Target: a volume per atom of 17.41 Å³ for InAg2IN2 (I-4m2), within 0.01 Å³. Variable: biaxial strain in the (001) plane. Method: PBEsol in VASP. The available settings are limited to 0, +0.5, +1 and +1.5 %.

The search begins at 0 %, with a result of 17.23 Å³.

The last result was too low. Given that stretching a crystal usually gives it more volume, +1 % is chosen next. It yields 17.41 Å³. The target is 17.41 Å³, and this result is within tolerance. The search ends after two runs.